### Pressure and the mean nearest-neighbour distance of Ba2Bi2O5 (P2_1/c)

Target: a mean nearest-neighbour distance of 2.205 Å ± 0.001 Å for Ba2Bi2O5 (P2_1/c). Setting varied: pressure. Method: PBEsol in VASP 6.6.1. Runs are available only at 0, 1.5, 3 and 4.5 GPa.

The first run, at 0 GPa, gives 2.212 Å. The last result is too high. Given that pressure usually brings the atoms closer together, the search continues with 3 GPa. The result there is 2.199 Å.

The last two results, joined by a straight line, point to about 1.6 GPa. We run the nearest available setting, 1.5 GPa, and obtain 2.205 Å. This is within the tolerance, and the search ends.